For Zn3CdHg2O6 (Cm), I searched for the biaxial strain in the (100) plane that brings the volume per atom to 13.86 Å³ ± 0.04 Å³. All runs used LDA in CP2K. The available settings are limited to -3, -1.5, 0, +1.5 and +3 %, and I have no runs at any other value.

I began with a run at 0 %, which gave 13.68 Å³. The last value was too low. Because stretching a crystal usually gives it more volume, I chose +3 % for the next run, and it gave 14.02 Å³. The linear estimate from the two latest runs is +1.6 %. Taking the nearest setting, +1.5 %, I obtained 13.86 Å³. The result lies within the tolerance of the target, so no further runs are needed.